Which of 13 crystals that contain aluminium has a band gap of 1.4 eV, to within 0.2 eV? We calculate the band gap with revTPSS in VASP, one candidate at a time. The atomic positions and cell shapes come from an earlier relaxation with PBE.

Each candidate's mean atomic mass is already available. The table below collects these values.

| candidate | structure | mean atomic mass (u) |
|---|---|---|
| AlBiO4 | P3_121 | 49.99 |
| ZrAl2PbO6 | R32 | 44.84 |
| Al3Ga2AsP4 | R3m | 41.92 |
| YAlSi2O7 | C2/m | 25.82 |
| AlGa2BiN4 | Pm | 53.93 |
| ScAlBN3 | P3m1 | 20.79 |
| AlCdNi6C2 | P4/mmm | 51.56 |
| LaAl2P | P6_222 | 55.96 |
| AlCoCu2 | P2/m | 53.25 |
| AlAsO4 | P3_121 | 27.65 |
| AlFeBi2O6 | Amm2 | 59.68 |
| Al2InN3 | P-3m1 | 35.13 |
| Al4CuPt | P4/mmm | 61.09 |

A useful guide comes from earlier results for crystals that contain aluminium. Those with a higher mean atomic mass mostly have a smaller band gap, so we pick candidates with this in mind.

First we calculate Al4CuPt and find 0.0 eV. The result is below the target. We therefore try AlBiO4, with a lower mean atomic mass of 49.99 u, and obtain 1.4 eV. This is the crystal we were looking for, and the search ends here after two runs.